### Finding which of the crystals that contain gallium reach a wanted formation energy

Here 13 crystals that contain gallium are screened for a formation energy of -2.292 eV/atom, within 0.080 eV/atom. The formation energy of each candidate is computed separately with LDA in CP2K 2026.2. The candidates are listed below together with their mean nearest-neighbour distance. Each value is taken from earlier calculations.

```
candidate             mean nearest-neighbour distance (Å)
AlGa2BP4 (R3m)                                      2.191
Al2GaBN4 (Pmm2)                                     1.789
Al3Ga3Sb2As3P (P31m)                                2.430
GaBP2 (P-4m2)                                       2.091
AlGa3P4 (R3m)                                       2.341
MgGaInO4 (R3m)                                      1.979
Ga3AsN2 (Cmc2_1)                                    2.038
Al2GaP3 (Imm2)                                      2.347
Al2Ga3N5 (R3m)                                      1.902
GaPO4 (Pnma)                                        1.589
Sc2Al2GaAs5 (Imm2)                                  2.470
AlGaIn3As3P2 (Cm)                                   2.451
Ga4As3P (Pc)                                        2.385
```

Within crystals that contain gallium, earlier results show a trend. Those whose mean nearest-neighbour distance is larger mostly have a formation energy that is higher. This trend guides which candidate is taken next. The first candidate is AlGaIn3As3P2. Its formation energy comes out as -0.295 eV/atom. Since the result lies above the target, a crystal with a smaller mean nearest-neighbour distance is taken next: GaPO4, at 1.589 Å, which gives -2.336 eV/atom. The target was -2.292 eV/atom, and this result lies within the tolerance. This crystal is therefore the one that was sought.